We look for the share of Ge replaced by Si at which GeO2 (Pbcn) has a band gap of 1.92 eV. A difference of 0.20 eV is allowed. The runs use PBEsol in VASP 6.6.1. The choice is limited to 0, 25, 50, 75 and 100 %. A run at a setting in between is not possible.

We begin with 75 % and obtain 4.18 eV. This lies above the target. A second run at 50 % shows the direction. It gives 3.30 eV.

A straight line through the last two runs reaches the target at about 11 %. The nearest available setting is 0 %. It gives 1.90 eV. This is close enough to 1.92 eV. The search ends after three runs.